My goal was a mean nearest-neighbour distance of 2.6419 Å for PtRu4 (P-3m1), within 0.0009 Å, by adjusting the biaxial strain in the (0001) plane. I did the calculations in UPET at the PET-OMat-S level. Of all the settings, only -3, -2, -1 and 0 % are open to me for runs.

My first run, at 0 %, gave 2.6545 Å. The last result was too high, and since stretching a crystal usually moves its atoms apart, −2 % was the sensible next setting. That run gave 2.6421 Å. That falls within the tolerance, so I did not need further runs. It took two runs in all.